Searching among crystals that contain tungsten for a chosen density

Which of 13 crystals that contain tungsten has a density of 20.81 g/cm³, within 0.40 g/cm³? Calculations with PBEsol in VASP are run for one candidate at a time. The candidates and their known mean atomic masses are listed below.

```
candidate    structure  mean atomic mass (u)
Ir2W       cubic Laves                   189
TaNbW4            Cmmm                   168
TiWO4          P-42_1m                    49
ScWO4             Cmmm                    49
ZrWN2           P4/mmm                    76
RuWCN             Pmm2                    78
TiTa2Al8W         Imm2                    67
Ti2WN3          I4/mmm                    54
ZnCdW4O10         Amm2                    67
WMoSe6            P2_1                    94
CrW2O9            Cmmm                    47
Ru6W            I4/mmm                   113
Ag2WGeSe6           R3                    95
```

Earlier results for crystals that contain tungsten show that a higher mean atomic mass mostly goes with a higher density. This trend guides the choice of candidates.

For the first candidate, TiTa2Al8W, the density is 7.22 g/cm³.

The target lies above this value. The next crystal should have a higher mean atomic mass, and Ir2W, at 189 u, is chosen. Its result is 20.65 g/cm³.

With this result the sought crystal is found. The search is complete.